Screening films that contain silicon for one particular work function

The task is to find, among 12 films that contain silicon, one with a work function of 4.279 eV, give or take 0.050 eV. Each candidate is calculated in turn with r2SCAN in GPAW.

The mean nearest-neighbour distance of every candidate is known from previous calculations. Here they are.

| candidate | crystal structure | film | mean nearest-neighbour distance (Å) |
|---|---|---|---|
| Hf3Si2(100) | P4/mbm | 7.0 Å | 2.61 |
| Si2GeC5(010) | Cm | 4.5 Å | 1.65 |
| TiSi(010) | Cmmm | 10.3 Å | 2.64 |
| MoSiGe(010) | Fdd2 | 6.6 Å | 2.52 |
| Pt2SiGe(100) | Pmn2_1 | 7.3 Å | 2.40 |
| Mo2Si3Ge(010) | Amm2 | 4.6 Å | 2.52 |
| TiNiSiGe(100) | Pmn2_1 | 3.8 Å | 2.40 |
| BaAlSi(11-20) | P-6m2 | 10.7 Å | 2.82 |
| WSi2(0001) | P6_222 | 4.4 Å | 2.53 |
| ZrSiS(100) | P4/nmm | 8.8 Å | 2.57 |
| HfVSi(100) | P4/nmm | 3.6 Å | 2.53 |
| CrSi2(0001) | P6_222 | 10.5 Å | 2.40 |

In earlier results for films that contain silicon, those with a larger mean nearest-neighbour distance mostly had a smaller work function. This rule shapes which candidate comes next.

The first candidate is Pt2SiGe(100). Its work function comes out at 4.846 eV. That is too high, so the next candidate should have a larger mean nearest-neighbour distance. The choice is TiSi(010), whose mean nearest-neighbour distance is 2.64 Å. It gives 3.632 eV. The result falls short. We turn to a crystal with a smaller mean nearest-neighbour distance: MoSiGe(010), at 2.52 Å. Its result is 4.256 eV. The result falls within the tolerance. This is the crystal the search set out to find.